## Search over biaxial strain in the (0001) plane for a set mean nearest-neighbour distance of Hf3N2 (R-3m)

Goal for Hf3N2 (R-3m): find the biaxial strain in the (0001) plane that gives a mean nearest-neighbour distance of 2.2460 Å, to within 0.0020 Å. Runs are done in the unnamed code at the PBEsol level. The available settings are -2, -1, 0, +1 and +2 %, and no others can be run.

At 0 % the result is 2.2533 Å. Stretching a crystal usually moves its atoms apart. With the value too high, that points to -1 % as the next setting. Result: 2.2446 Å. Close enough to 2.2460 Å. Stopped after two runs. By interpolation, the 2.2460 Å mark falls near -0.84 %.